This memo tracks a search on Ca2TiSnO6 (P4/mmm). The pressure is varied until the density is 4.89 g/cm³ within 0.01 g/cm³. All runs use PBEsol in Quantum ESPRESSO. Results can be obtained only for 0, 3, 6, 9 and 12 GPa.

First run, at 6 GPa: 4.82 g/cm³. The last result was too low. The next step follows because pressure raises the density. It is 12 GPa, which gives 4.95 g/cm³. The last two points, joined by a straight line, hit the target near 9.2 GPa. Next run: 9 GPa. Result: 4.89 g/cm³. The target was 4.89 g/cm³. This result is within the tolerance, so the search stops.